In this example we search 9 crystals that contain arsenic for one with a band gap of 0.4 eV, within 0.1 eV. Each candidate's band gap is calculated in turn with LDA in SIESTA 5.4.2. The crystal structures used here had already been relaxed with PBE, which is a different method.

We can make use of the mean atomic mass, which is known for every candidate and given in this table.

| candidate | structure | mean atomic mass (u) |
|---|---|---|
| BaMnBiAs | I4/mmm | 119.0 |
| Co2NiPdAs2 | P-62m | 72.1 |
| TaAg2AsO6 | R-3 | 56.8 |
| GaAlAs2 | Cm | 61.6 |
| Bi5SbAs6 | Cm | 134.7 |
| Al2Ga2SbAs3 | Fmm2 | 67.5 |
| Al6Sb2As3P | P3m1 | 55.1 |
| Ga5As2P3 | R3m | 59.1 |
| Ta5As6 | P6_3/mcm | 123.1 |

In earlier results for crystals that contain arsenic, the mean atomic mass and the band gap mostly move in opposite directions, with a higher mean atomic mass going with a smaller band gap. This tells us which candidate to pick.

First, Ga5As2P3: the calculation gives 0.7 eV.

We are above the target, so we go to Al2Ga2SbAs3, whose mean atomic mass is higher at 67.5 u. This gives 0.4 eV.

That is close enough to the target of 0.4 eV, so the search ends with this crystal.